At which thickness of a film with (100) faces does the mean nearest-neighbour distance of HfTa4C5 (C2/m) come to 2.045 Å, within 0.006 Å? The question is addressed by calculations with PBEsol, carried out in the unnamed code. Because the runs were restricted to 4.6, 9.1, 13.7 and 18.2 Å, intermediate settings are not considered here.

Starting at 13.7 Å, the calculation returns 2.134 Å. Too high a value after one run leaves the direction open, so 18.2 Å is tried next and gives 2.156 Å.

Since the last step moved away from the target, the search turns to the other side, to 4.6 Å, which gives 2.042 Å. Since the target of 2.045 Å is met within the tolerance, the search stops here.